I search 14 films with (100) faces for a net spin moment per atom of 0.597 μB, allowing 0.050 μB. One candidate at a time, I compute the net spin moment per atom with PBE in SIESTA 5.4.2.

Earlier calculations give the density of states near the Fermi level of each candidate, as listed below.

```
candidate          crystal structure                    film  DOS within 0.2 eV of the Fermi level (states/eV per atom)
Ni5Pt(100)                      Cmmm                   7.2 Å                                                       1.73
NiPd(100)                       C2/m                  17.4 Å                                                       1.65
TiVO4(100)                      Cmmm                   9.8 Å                                                       0.32
Mn3Fe3Si4Ge8(100)                  –  9 Å, Si at the surface                                                       0.60
FeNi2(100)                    I4/mmm                   5.0 Å                                                       1.36
Mn2SiGe(100)                    P2_1                   4.6 Å                                                       0.65
CrMoO4(100)                     Cmmm                   9.7 Å                                                       0.47
TiTaO4(100)                    I-4m2                   3.9 Å                                                       0.49
Co2PtRuSi4(100)                    –  9 Å, Pt at the surface                                                       0.67
FeNi3(100)                      Pmmn                   4.1 Å                                                       1.28
SrFe2As2(100)                 I4/mmm                   7.9 Å                                                       0.86
Ni4Pt3(100)                     C2/m                  10.7 Å                                                       1.68
Ni3Cu(100)                    I4/mmm                   7.1 Å                                                       1.52
IrSnO4(100)                     Cmmm                  13.3 Å                                                       0.50
```

Earlier results for films with (100) faces show that those with a higher density of states near the Fermi level mostly have a larger net spin moment per atom. I use this to choose the next candidate.

I begin with Ni5Pt(100) and get a net spin moment per atom of 0.648 μB. The value is too high, so the next candidate is NiPd(100), with a lower density of states near the Fermi level of 1.65 states/eV per atom. It yields 0.543 μB. The result is below the target. Next I try Ni4Pt3(100), whose density of states near the Fermi level is higher (1.68 states/eV per atom), and obtain 0.578 μB. This is the crystal I was looking for, found after three runs.